Out of 8 crystals of space group C2/m, one is sought whose band gap equals 2.0 eV within 0.1 eV. The band gap is computed candidate by candidate with PBE0@PBE in GPAW. The geometries used here come from an earlier relaxation with rev-vdW-DF2.

For each candidate the mean atomic mass is known in advance, as listed below.

| candidate | mean atomic mass (u) |
|---|---|
| AlTlBr4 | 91.8 |
| WMoTe4 | 131.7 |
| SnPbBr4 | 107.6 |
| PtSn3Se8 | 98.6 |
| AlPN2 | 21.5 |
| GeSnBi4Te8 | 146.3 |
| ZnGeO2 | 42.5 |
| PbHClO | 64.9 |

Earlier work on crystals of space group C2/m links the mean atomic mass to the band gap inversely. Where the mean atomic mass is higher, the band gap mostly falls. This guides the selection. First, SnPbBr4 is examined. Its band gap is 3.6 eV. The result is above the target. Moving to a higher mean atomic mass leads to GeSnBi4Te8, whose mean atomic mass is 146.3 u. The calculation gives 1.2 eV. Drawing a straight line through the two latest results gives a mean atomic mass of roughly 133.4 u. Among those left, WMoTe4 lies nearest, at 131.7 u. It yields 1.8 eV. The search ends without a match. The results so far and the rule that guided the search put the mean atomic mass of the wanted crystal between 107.6 u and 131.7 u. None of the untried candidates falls in that range. The closest result was that of WMoTe4, at 1.8 eV.